**The electron affinity of films that contain oxygen and the search for a target value**

For a set of 11 films that contain oxygen, the task is to find one with an electron affinity of 8.1 eV, within 0.1 eV. Candidates are calculated one by one with PBE in Quantum ESPRESSO 7.5. The band gap of each candidate is known from earlier calculations and is listed in the table below.

```
candidate         crystal structure    film  band gap (eV)
MgSiO3(100)                    C2/m  18.8 Å          4.423
Li2O(111)              antifluorite   5.3 Å          2.852
TeO3(11-20)                    R-3c   7.6 Å          0.413
Cu2O(111)                     Pn-3m   9.9 Å          0.525
ScGaO3(001)                    C2/m   5.9 Å          2.661
Sc2O3(0001)                    R-3c   9.6 Å          4.201
HfGeN2O(010)                     Cc  12.5 Å          1.696
ZrO2(001)                  P4_2/mnm   8.2 Å          2.987
Mg2ZnCdO4(11-20)                R3m   6.2 Å          1.187
KIO4(001)                    I4_1/a  13.0 Å          2.476
MgWO4(001)                     P2/c  10.0 Å          3.583
```

For films that contain oxygen, earlier results show that a larger band gap mostly goes with a smaller electron affinity, and the choice of candidates followed this trend.

Starting with Sc2O3(0001), the calculated electron affinity is 3.8 eV. Because this is too low, we move to a smaller band gap and calculate Mg2ZnCdO4(11-20), whose band gap is 1.187 eV. This gives 4.0 eV. Since the value is too low, the next candidate is TeO3(11-20), with a smaller band gap of 0.413 eV. Its result is 8.1 eV. This crystal meets the target within the tolerance, which ended the search after three runs.